Finding the biaxial strain in the (110) plane at which SiGe (zinc blende) attains a chosen mean nearest-neighbour distance

I sought the biaxial strain in the (110) plane at which the mean nearest-neighbour distance of SiGe (zinc blende) reaches 2.4118 Å within 0.0020 Å, using PBEsol calculations in VASP 6.6.1. Calculations can be carried out only at the following settings: -1, 0, +1 and +2 %.

The initial calculation at 0 % resulted in 2.3984 Å. It is known that stretching a crystal usually moves its atoms apart. As my value so far was too low, I moved to +1 %, where the calculation gave 2.4051 Å. The last two runs, joined by a straight line, point to about +2.0 %. At +2 %, the closest available setting, I obtained 2.4122 Å. The result agrees with the target within the tolerance, and the search was complete after three runs.